For Zn4Te2SeS (Amm2), we look for the pressure that gives a volume per atom of 22.797 Å³ within 0.100 Å³. Each run is a calculation with PBEsol in Quantum ESPRESSO. Calculations can be carried out only at the following settings: 0, 2, 4 and 6 GPa.

We begin at 0 GPa and obtain 24.206 Å³. The value obtained so far is too high. Since pressure lowers the volume per atom, the next run uses 2 GPa, which gives 23.465 Å³. A linear estimate from the last two runs places the target near 3.8 GPa. We therefore run at 4 GPa, the closest setting available, and obtain 22.827 Å³. This agrees with the target of 22.797 Å³ within the tolerance, which concludes the search after three runs.